## Tuning the mean nearest-neighbour distance of Ge2P2Te (single layer) by biaxial strain in its plane

This exercise finds the biaxial strain in its plane giving Ge2P2Te (single layer) a mean nearest-neighbour distance of 2.45 Å, within 0.01 Å. All runs are LDA calculations in SIESTA 5.4.2. The choice of settings is limited to -2.4, -1.2, 0, +1.2 and +2.4 %.

The first run, at 0 %, gives 2.42 Å.

The value so far is too low. Since stretching a crystal usually moves its atoms apart, the next run uses +1.2 %. It gives 2.43 Å.

A straight line through the last two runs reaches the target at about +3.6 %. The nearest available setting is +2.4 %, which gives 2.45 Å.

The value is close enough to the target, so the search ends after three runs.